Target: a minimum direct gap of 4.53 eV for NaNO2 (Imm2), tolerance 0.01 eV. Variable: shear strain between [001] and [100]. Calculations: HSE06@PBE in GPAW. The crystal structures were relaxed beforehand with a different method, PBEsol. The set of permitted settings is 0, +1.5, +3 and +4.5 %. Runs outside this set are not possible.

Starting at +4.5 %, the calculation gives 4.49 eV.
The extreme setting used first gave a value below the target, so the search continues on one side only, with +3 %. The result is 4.53 eV.
This is within tolerance of the target, and the search ends.